**Searching crystals that contain tantalum for a given Fermi velocity**

One of 12 crystals that contain tantalum is to be found whose Fermi velocity is 8.168 ×10⁵ m/s, to within 0.200 ×10⁵ m/s. r2SCAN calculations in Quantum ESPRESSO 7.5 treat one candidate at a time. Structures had been relaxed with PBEsol before these calculations.

Known beforehand is the mean atomic mass of every candidate:

| candidate | structure | mean atomic mass (u) |
|---|---|---|
| TiTa | R-3m | 114 |
| TaVH | Cm | 78 |
| TaW2 | I4/mmm | 183 |
| Li2ScTa | Pmm2 | 60 |
| TaVN2 | P-3m1 | 65 |
| TaNbC | P3m1 | 95 |
| Li2HfTa | Pmm2 | 93 |
| TiTa | CsCl type | 114 |
| TaVCN | P3m1 | 64 |
| TaB2 | P6/mmm | 68 |
| TaNbRu2 | P4/mmm | 119 |
| TaMo2 | I4/mmm | 124 |

Earlier results for crystals that contain tantalum show that those with a higher mean atomic mass mostly have a higher Fermi velocity. This guides the choice.

TiTa (R-3m) is calculated first and gives 4.358 ×10⁵ m/s.

The result is below the target. A higher mean atomic mass is needed, so TaMo2 (124 u) comes next and gives 8.255 ×10⁵ m/s.

This matches the target of 8.168 ×10⁵ m/s, so this crystal is the one sought. The search ends after two runs.